### Search over pressure for a target mean nearest-neighbour distance of BaPbNCl (Pmm2)

It is to be determined at which pressure the mean nearest-neighbour distance of BaPbNCl (Pmm2) is 2.6082 Å, with a tolerance of 0.0030 Å. PBEsol calculations in CP2K 2026.2 are used for this. Only the settings 0, 1.5, 3, 4.5 and 6 GPa are available for the runs.

A first run was made at 1.5 GPa, giving 2.6246 Å. It is known that pressure usually brings the atoms closer together. As the current value is too high, 4.5 GPa is chosen for the next run, and a value of 2.5928 Å is obtained. The linear estimate based on the last two runs is about 3.0 GPa. Since 3 GPa is the nearest available setting, it was chosen, giving 2.6077 Å. The result lies within the tolerance of the target, and no further runs are made. In total, three runs were required.